### Setting the volume per atom of BaTiO3 (Amm2) with the strain along [010] under uniaxial stress: a worked example

The target is a volume per atom of 13.05 Å³ for BaTiO3 (Amm2). A deviation of up to 0.02 Å³ is acceptable. We change the strain along [010] under uniaxial stress and calculate with AM05 in ABINIT. Keep in mind that only a few settings are available. They are 0, +1, +2 and +3 %.

First we try 0 %. We obtain 12.95 Å³.

The current value is too low. Here the physics helps, since stretching a crystal usually gives it more volume. The next setting is therefore +1 %. It gives 13.05 Å³. This value lies within the tolerance. The search ends after two runs.